In this part we want to find the strain along [001] under uniaxial stress at which the density of TaC (rock salt) reaches 14.524 g/cm³, within 0.020 g/cm³. To answer this we ran calculations with PBEsol in the unnamed plane-wave code. The runs were limited to 0, +1.2, +2.4 and +3.6 %, so no other settings were available to us.

The run at 0 % comes out at 14.642 g/cm³. Since stretching a crystal usually lowers its density and our value was too high, it made sense to try +1.2 % next. That run gave 14.529 g/cm³. This is close enough to 14.524 g/cm³, and we are done after two runs.